**Locating a target band gap for Al2AsP (R3m) by scanning the strain along [0001] under uniaxial stress**

Using VASP 6.6.1 at the PBE level, we search for the strain along [0001] under uniaxial stress that brings the band gap of Al2AsP (R3m) to 1.433 eV within 0.007 eV. We considered exclusively the values -1.5, 0, +1.5 and +3 %.

A first calculation at 0 % returns 1.410 eV.

This is too low, and one run does not indicate the direction, so a second run at +1.5 % follows. It gives 1.361 eV.

The wrong direction was taken last time. A run at -1.5 % returns 1.438 eV.

This lies within the tolerance of the target, so the search ends after three runs.